Which of 12 crystals that contain tellurium has a maximum zone-centre phonon frequency without LO shift of 220.12 cm⁻¹, within 9.00 cm⁻¹? We calculate the maximum zone-centre phonon frequency without LO shift with PET-OMat-S in UPET 0.3.1, one candidate at a time.

The following table collects the mean nearest-neighbour distance of the candidates, as obtained in earlier calculations.

| candidate | mean nearest-neighbour distance (Å) |
|---|---|
| Cu4Te3Se (P-6m2) | 2.683 |
| CuAgHgGeTe4 (Ama2) | 2.645 |
| KScTeS (R3m) | 2.871 |
| Cu2TeSe (P-6m2) | 2.640 |
| HgPbTeS (P3m1) | 2.806 |
| Fe2TeC (Pmc2_1) | 2.023 |
| Mg2ZnTeSe2 (P-3m1) | 2.784 |
| WSnTe8 (P422) | 2.883 |
| Mg5TeSeS3 (R3m) | 2.519 |
| ZnCd2Hg3Te6 (P3m1) | 2.826 |
| Mg3CdTe2Se2 (Pmmm) | 2.879 |
| ThSbTe (P4/nmm) | 3.240 |

We can use a trend from earlier results for crystals that contain tellurium: those with a larger mean nearest-neighbour distance mostly show a lower maximum zone-centre phonon frequency without LO shift.

The search begins with KScTeS, for which the maximum zone-centre phonon frequency without LO shift is 278.16 cm⁻¹. The value is too high. WSnTe8, whose mean nearest-neighbour distance is larger at 2.883 Å, comes next and gives 159.30 cm⁻¹. The result lies below the target, so we pick Mg3CdTe2Se2, whose mean nearest-neighbour distance of 2.879 Å is smaller. Its result is 261.83 cm⁻¹. The outcome of this search is negative. Based on the results in hand and on the rule that steered the choice of candidates, we expected the right crystal to have a mean nearest-neighbour distance somewhere between 2.879 Å and 2.883 Å. The remaining candidates all lie outside that range, so no further run was set up. Of the crystals computed, Mg3CdTe2Se2 gave the nearest value, 261.83 cm⁻¹.